The share of In replaced by Ti required for In2O3 (R-3c) to have a volume per atom of 12.60 Å³, within a tolerance of 0.10 Å³, is found through a series of MACE-MPA-0 calculations in MACE. Runs can be carried out at 0, 25, 50, 75 and 100 %, and at no other setting.

The search begins at 100 %, where the result is 10.56 Å³.

The value from the first run, made at the end of the available range, is too low. The search accordingly moves to the settings that remain on one side, beginning with 50 %, which gives 11.83 Å³.

A straight line through the last two runs reaches the target at about 20 %. The nearest available setting is 25 %, which gives 12.64 Å³.

The target of 12.60 Å³ is thereby met within the tolerance, and the search ends after three runs.

The following table gives all runs in the order in which they were carried out.

```
share replaced (%),volume per atom (Å³)
100,10.56
50,11.83
25,12.64
```